**Searching crystals of space group Imm2 that contain sulfur for a target longitudinal speed of sound**

Among 12 crystals of space group Imm2 that contain sulfur, we look for one with a longitudinal speed of sound of 5.2 km/s, to within 0.1 km/s. Candidates are calculated one after another with PBEsol in VASP. The volume per atom of every candidate is already known from earlier calculations. The table lists these values.

<table>
<tr><th>candidate</th><th>volume per atom (Å³)</th></tr>
<tr><td>Na5LiS3</td><td>21.7</td></tr>
<tr><td>Mg3Se2S</td><td>24.9</td></tr>
<tr><td>Al2SeS2</td><td>22.2</td></tr>
<tr><td>Cd3TeSeS</td><td>28.9</td></tr>
<tr><td>Cd2HgSeS2</td><td>26.1</td></tr>
<tr><td>Hg3TeSeS</td><td>29.6</td></tr>
<tr><td>Zn3TeSeS</td><td>23.1</td></tr>
<tr><td>ZnCd2S3</td><td>22.8</td></tr>
<tr><td>MgHg2S3</td><td>24.4</td></tr>
<tr><td>In2S3</td><td>25.6</td></tr>
<tr><td>Zn2BeSe2S</td><td>19.5</td></tr>
<tr><td>NaLi5S3</td><td>16.5</td></tr>
</table>

Among crystals of space group Imm2 that contain sulfur, a larger volume per atom mostly goes with a lower longitudinal speed of sound, as earlier results show. The search uses this to pick candidates.

The calculation for Cd3TeSeS, the first candidate, gives 3.6 km/s.

Too low, so we move to a smaller volume per atom. For Zn3TeSeS, with 23.1 Å³, the result is 4.4 km/s.

Linear estimate for the volume per atom: about 17.3 Å³. The nearest remaining candidate, NaLi5S3 at 16.5 Å³, gives 6.4 km/s.

Joining the last two results by a straight line gives a volume per atom of about 20.5 Å³. Among those left, Zn2BeSe2S, at 19.5 Å³, is nearest. Its result is 5.1 km/s.

This is the crystal sought. It was found after four runs.